We wish to determine the share of Sr replaced by Ca for which SrTe (rock salt) has a maximum zone-centre vibration frequency of 171.8 cm⁻¹, allowing a tolerance of 2.0 cm⁻¹. Each trial is a calculation with PBEsol, carried out in Quantum ESPRESSO 7.5. Runs may be carried out at 0, 25, 50, 75 and 100 %, and at no other settings.

We begin at 0 %, which yields 127.9 cm⁻¹. The first run was placed at one end of the range of settings, and its result came out too low. Only settings on one side are left to try, so the search moves to 25 %, which gives 136.9 cm⁻¹. The last step went in the right direction but not far enough, so we go further, to 50 %. This gives 146.9 cm⁻¹. Since the last step moved toward the target without reaching it, we continue to 75 %, where the result is 157.8 cm⁻¹. The change was in the right sense but too small. The next run is therefore made further on, at 100 %, and gives 171.4 cm⁻¹. This value is close enough to 171.8 cm⁻¹, and the search is complete after five runs.